Searching crystals of four elements for a target band gap

Among 10 crystals of four elements, we look for a band gap of 1.19 eV, with a tolerance of 0.08 eV. The band gap is calculated with WC in FLEUR MaX-R8.1, one crystal after another. The crystal structures were relaxed beforehand with PBEsol.

Below, each candidate is shown with its mean atomic mass, which is known beforehand.

```
candidate           mean atomic mass (u)
ScInCu2O4 (C2/m)                      44
Mg4TeSeS2 (Cmmm)                      46
Al2GaInN4 (P-42m)                     37
NiCu2AuSn2 (I4mm)                    103
PrScZnAg (P4mm)                       90
Zr2HfMoB8 (Pmmm)                      45
AlGaIn2P4 (P-42m)                     56
CsRbSnI6 (F-43m)                     122
LuFePO (P4/nmm)                       69
SrZr2SnO6 (P4/mmm)                    48
```

Earlier work on crystals of four elements shows that their band gaps mostly fall as their mean atomic masses grow, so the mean atomic mass of a candidate is a fair guide to its band gap.

Our first choice is PrScZnAg, with a result of 0.00 eV. The result is below the target. Next is AlGaIn2P4, with a lower mean atomic mass of 56 u, which gives 1.17 eV. The search ends here, since this crystal is the one sought.